At which biaxial strain in the (0001) plane does the maximum zone-centre phonon frequency without LO shift of SrPtTeO6 (P312) reach 691 cm⁻¹, within 1 cm⁻¹? We answer this with r2SCAN calculations in the unnamed plane-wave code. Calculations exist for -4.5, -3, -1.5 and 0 % and for no other settings.

The first run, at 0 %, gives 676 cm⁻¹.

The first run used an end setting and gave a value that was too low. Only settings on one side remain. The next is −3 %, which gives 691 cm⁻¹. The value is close enough. The search ends after two runs.